# Searching crystals that contain selenium for a target maximum zone-centre phonon frequency without LO shift

Among 10 crystals that contain selenium, we want the one that reaches a maximum zone-centre phonon frequency without LO shift of 229.6 cm⁻¹, within 4.0 cm⁻¹. We compute the maximum zone-centre phonon frequency without LO shift with PET-OMat-S+D3(BJ) in UPET, one crystal after another.

The table below collects the volume per atom of each candidate, as earlier calculations give it.

| candidate | structure | volume per atom (Å³) |
|---|---|---|
| As3PSe6 | Pm | 22.7 |
| Zr3HfSe7S | P3m1 | 24.0 |
| Sb2Te2Se | R-3m | 30.0 |
| Bi2As2Te3Se3 | Cm | 28.3 |
| Hg4TeSe2S | P-42m | 30.0 |
| Zn4Te2SeS | P-42m | 24.5 |
| Mg2In2Te2Se3 | P-3m1 | 27.7 |
| HfSeS | P3m1 | 23.0 |
| Ga3Se2S | Cm | 23.6 |
| Sn3Se4S2 | R3 | 24.7 |

Earlier results for crystals that contain selenium show that those with a larger volume per atom mostly have a lower maximum zone-centre phonon frequency without LO shift. We use that to pick which candidate to try.

First up is Hg4TeSe2S. It comes out at 224.2 cm⁻¹. The result is below the target, so we go for a smaller volume per atom. With Bi2As2Te3Se3, at 28.3 Å³, we get 229.1 cm⁻¹. Here we find it: this is the crystal we are after.